The goal is to find which of 9 crystals of space group R3m has a band gap of 0.686 eV, within 0.050 eV. The band gap is calculated with PBE+D3(BJ) in CP2K 2026.2, one candidate at a time. Before these calculations, all structures were relaxed with PBE. For all candidates, the mean atomic mass is already available. The following table lists it.

| candidate | mean atomic mass (u) |
|---|---|
| AlGa2InSbAs3 | 78.5 |
| AlGa3In3P7 | 57.0 |
| KBrO3 | 33.4 |
| Li4CuAgP2 | 32.6 |
| InGaZnO4 | 44.8 |
| Al3Ga2As2P3 | 46.3 |
| In4CdAs4S | 90.3 |
| AlInAsP | 61.9 |
| ZnCd3TeSe3 | 95.9 |

We use a trend to guide the search. For crystals of space group R3m, earlier results link a higher mean atomic mass to a smaller band gap in most cases.

1. I started with InGaZnO4. The calculation gives 1.053 eV.
2. Since the value is too high, the search moves to a higher mean atomic mass. The next candidate is AlGa3In3P7, with 57.0 u. It gives 0.671 eV.

This crystal meets the target. No further candidates need to be checked.